### Screening crystals that contain indium by elastic constant C11

We look for a crystal among 12 crystals that contain indium whose elastic constant C11 is 206.7 GPa, within 8.0 GPa. The elastic constant C11 is calculated with SevenNet-l3i5, using SevenNet 0.13.0, for one candidate after the other.

Earlier calculations give the formation energy for every candidate, as shown in the following table.

\begin{tabular}{lr}
\hline
candidate & formation energy (eV/atom) \\
\hline
InCoAu2Sb (P3m1) & 0.1762 \\
GaIn3Sb2As2 (R3m) & -0.1610 \\
Ga2InSbAs2 (P3m1) & -0.2247 \\
InBSb2 (R3m) & 0.4206 \\
GaIn2Sb3 (P3m1) & -0.1114 \\
ScZn4InO7 (P6\_3/mmc) & -1.8272 \\
Al2InSb2As (P3m1) & -0.2182 \\
AlInSe3 (P6\_3/mmc) & -0.5508 \\
Ba2NbInO6 (P4/mmm) & -2.5008 \\
AlGaInSb3 (P3m1) & -0.1251 \\
AlGaInN3 (I4mm) & -0.2336 \\
In4Ni (I4/mmm) & -0.0287 \\
\hline
\end{tabular}

Among crystals that contain indium, earlier results suggest that the elastic constant C11 is mostly lower when the formation energy is higher. The search makes use of this trend.

1. The search starts with Ga2InSbAs2, which gives 73.9 GPa.
2. The value lies below the target. We therefore choose a crystal with a lower formation energy, namely ScZn4InO7 (-1.8272 eV/atom), which gives 208.9 GPa.

This result meets the tolerance, so this crystal is the one we wanted.